For ZrO2 (P4_2/nmc), the question is which share of Zr replaced by Ti yields a lattice parameter a of 3.5300 Å, within 0.0100 Å. The answer is sought through PBEsol calculations performed with Quantum ESPRESSO 7.5. Only the settings 0, 25, 50, 75 and 100 % are accessible to the calculations.

A first calculation is made at 100 %, with the result 3.3633 Å. An extreme setting was used for the first run, and the resulting value fell short of the target. The remaining settings all lie on one side of it. Of these, 75 % came next and gave 3.4226 Å. On a linear estimate from the last two runs, about 30 % is required. The run at 25 %, closest to this, gives 3.5512 Å. With the target bracketed by 25 % and 75 %, a setting in between, 50 %, is chosen. The result is 3.4978 Å. Although the target of 3.5300 Å lies between the results for the neighbouring settings 25 % and 50 %, neither is within the tolerance. The closest result belongs to 25 %, namely 3.5512 Å. By linear interpolation, the target would be reached at approximately 35 %.